# Setting the Fermi velocity of TiGa (P4/mmm) through the biaxial strain in the (001) plane

This workflow searches for the biaxial strain in the (001) plane that brings the Fermi velocity of TiGa (P4/mmm) to 4.18 ×10⁵ m/s (tolerance 0.01 ×10⁵ m/s). Each run is a WC calculation in Elk 10.4.9. Before these calculations, all structures had been relaxed with PBEsol. No intermediate settings are available, as runs are limited to 0, +0.8, +1.6 and +2.4 %.

The first run, at +0.8 %, gives 4.25 ×10⁵ m/s. The value is above the target. With only one point, the direction is not yet known, so the next run is at +2.4 %, giving 4.09 ×10⁵ m/s. Drawing a straight line through the two most recent points suggests about +1.50 %. The closest setting that can be used is +1.6 %, yielding 4.18 ×10⁵ m/s. This lies within the tolerance, so the search ends.